Searching crystals that contain strontium for a wanted elastic constant C11

Sought is a crystal among 11 crystals that contain strontium whose elastic constant C11 lies within 10.0 GPa of 53.7 GPa. Calculations use SevenNet-0 in SevenNet, one candidate after another.

From earlier calculations, the candidates have the formation energies shown in the table.

```
candidate,structure,formation energy (eV/atom)
Sr2CrHgS4,P4/mmm,-1.17
BaSrZr2O6,Fm-3m,-3.24
SrCa6Si,P4/mmm,-0.04
SrCdCuPd,F-43m,-0.24
SrCaCr2Bi4,P4mm,-0.21
K2Sr2Si2O7,P-3,-2.57
Sr3Hf2NbO9,P4/mmm,-3.18
Sr2LiRuO6,I4/m,-1.91
SrHfO3,cubic perovskite,-3.40
BaSr2Nb3O9,P4/mmm,-2.80
SrCaPd8Sn4,I422,-0.69
```

Guide for the choice: in earlier results for crystals that contain strontium, the elastic constant C11 is mostly lower where the formation energy is higher.

First comes BaSr2Nb3O9. Its elastic constant C11 is 309.1 GPa.

The result lies above the target, so SrCaCr2Bi4, whose formation energy is higher at −0.21 eV/atom, is tried. It gives 53.4 GPa.

After two runs, SrCaCr2Bi4 gives 53.4 GPa and so meets the target of 53.7 GPa.